I looked for the pressure that brings the density of AlBiS3 (R3c) to 5.352 g/cm³, within 0.006 g/cm³, using PBEsol in the unnamed code. For reference, the setup only allows runs at 0, 0.5, 1 and 1.5 GPa.

I started at 0.5 GPa and got 5.311 g/cm³.

The current value is too low, and pressure raises the density. That makes 1 GPa the sensible next step. It gave 5.352 g/cm³.

This one is inside the tolerance, which ends the search.